Among 11 crystals that contain aluminium, I searched for a density of 7.805 g/cm³ within 0.200 g/cm³, running PBE in VASP for one candidate at a time.

The mean atomic mass of each candidate is already known:

```
candidate         structure  mean atomic mass (u)
Al2GaN3               P-4m2                    28
AlO2                   Cmmm                    20
Al4Cl                I4/mmm                    29
AlO2                 P6/mmm                    20
Al4Co                P4/nbm                    33
AlC               CsCl type                    19
Al3GaIn3B3N10            P1                    33
Al3Ni2Pd              P-3m1                    51
Na3AlO3                P6mm                    21
AlNi5                P4/mmm                    53
Al2Cu          antifluorite                    39
```

Previous results for crystals that contain aluminium say that a higher mean atomic mass mostly means a higher density, at least within this group. The search relies on that.

The calculated density of AlO2 (Cmmm), the first candidate, is 2.324 g/cm³. Below target, so the next candidate has a higher mean atomic mass: Al3Ni2Pd at 51 u. It gives 6.493 g/cm³. Too low. Moving to a higher mean atomic mass, I ran AlNi5 (mean atomic mass 53 u) and got 7.876 g/cm³. This crystal meets the target within the tolerance. Total: three runs.